# Tuning the pressure of TaSi (rock salt) through the volume per atom

Question: at which volume per atom does the pressure of TaSi (rock salt) reach 221.7 GPa, within 10.0 GPa? Calculations with PBE in VASP answer it. Settings are limited to 10.243, 15.706, 17.076 and 17.174 Å³.

At 17.174 Å³, the first run gives -0.8 GPa. The value so far is too low. Since a smaller volume means a higher pressure, the next run uses 15.706 Å³, which gives 16.1 GPa. Still short of the target, the search goes further to 10.243 Å³: 221.9 GPa. The target, 221.7 GPa, is reached within tolerance, so the search ends here after three runs.